Tuning AlB5N6 (P-62m) to a set volume per atom through the biaxial strain in the (0001) plane

Question: at which biaxial strain in the (0001) plane does the volume per atom of AlB5N6 (P-62m) reach 9.462 Å³, within 0.040 Å³? Calculations with PET-OMAD-S+D3(BJ) in UPET answer it. Runs are available only at 0, +1.5, +3 and +4.5 %.

The first run is at 0 %. It gives 9.220 Å³. Current value: too low. It is known that stretching a crystal usually gives it more volume. That points to +1.5 %, which gives 9.481 Å³. This meets the target of 9.462 Å³. No further runs.